For SrS (rock salt), I searched for the share of S replaced by Te that gives a transverse speed of sound of 2.13 km/s within 0.05 km/s, using PBEsol in VASP. There are no runs outside 0, 25, 50, 75 and 100 %, so intermediate settings cannot be checked.

The initial calculation at 75 % gives 2.26 km/s.

Above the target, and one run cannot tell which way to move. At 25 %: 2.71 km/s.

The last two runs, joined by a straight line, reach the target at roughly 89 %. At 100 %, the nearest possible setting, the result is 2.10 km/s.

This meets the target within the tolerance. Total: three runs.